For Si4Ge5Pb2C (P3m1) I look for the pressure that brings the change in volume per atom to -2.993 % within 0.300 %. The runs are rVV10 calculations done in the unnamed plane-wave code. I can only run calculations at the following settings: 1.5, 3, 4.5 and 6 GPa.

I start at 4.5 GPa and obtain -7.843 %. The value is below the target. A single run does not tell me the direction, so I try 1.5 GPa next and get -3.003 %. The result falls inside the tolerance, and I stop the search at this point.